Which of 12 crystals of space group C2/m has a Young's modulus of 64.57 GPa, within 10.00 GPa? The Young's modulus is calculated with MACE-MPA-0+D3(BJ) in MACE, one candidate at a time.

From earlier calculations, each candidate has a known mean nearest-neighbour distance:

| candidate | mean nearest-neighbour distance (Å) |
|---|---|
| TiZnO3 | 1.94 |
| LaAlCu2O4 | 1.91 |
| Ca6Si2SO | 2.52 |
| Sc4AlInN6 | 2.18 |
| LiBiCl4 | 2.62 |
| Ti2Sn3S10 | 2.49 |
| YSc9Ga2N12 | 2.19 |
| Sr4MgZnB4O12 | 1.67 |
| LaAlAu2O4 | 2.02 |
| Y6TaNbO14 | 2.10 |
| LaAlAg2O4 | 2.03 |
| Bi2Sb2Te5S | 3.01 |

Earlier results for crystals of space group C2/m show that those with a larger mean nearest-neighbour distance mostly have a lower Young's modulus. This guides the choice. For LaAlAu2O4, the first candidate, the Young's modulus is 99.00 GPa. Above target, so the search moves to a larger mean nearest-neighbour distance: Y6TaNbO14 at 2.10 Å gives 226.46 GPa. The result for Y6TaNbO14 moved away from the target, against the rule of thumb, so mean nearest-neighbour distance is not all that counts. The search goes on. Since the result exceeds the target, LiBiCl4 follows, with a larger mean nearest-neighbour distance of 2.62 Å, and yields 19.00 GPa. Linear estimate: a mean nearest-neighbour distance near 2.51 Å. The closest remaining candidate is Ca6Si2SO at 2.52 Å, which yields 63.80 GPa. This is the crystal that was looked for. It meets 64.57 GPa, and the search needed four runs.